Target band gap for ZnTl2I4 (P2_1): search over share of I replaced by Cl

Calculations with PBE in GPAW are used to determine the share of I replaced by Cl at which the band gap of ZnTl2I4 (P2_1) equals 3.56 eV, within 0.05 eV. Runs can be performed at 0, 25, 50, 75 and 100 %, and at no other setting.

At 0 %, the first run yields 2.94 eV.

The first run used the extreme setting at one end of the available range, and its value was already too low. Only settings on one side of it could therefore raise the value, and the next run used 25 %, which gave 3.08 eV.

The last step went in the right direction but not far enough. The next run, further on at 50 %, gives 3.37 eV.

Linear estimation from the last two runs places the target near 66 %. The closest available setting, 75 %, gives 3.54 eV.

This meets the target within the tolerance. In total, four runs were needed.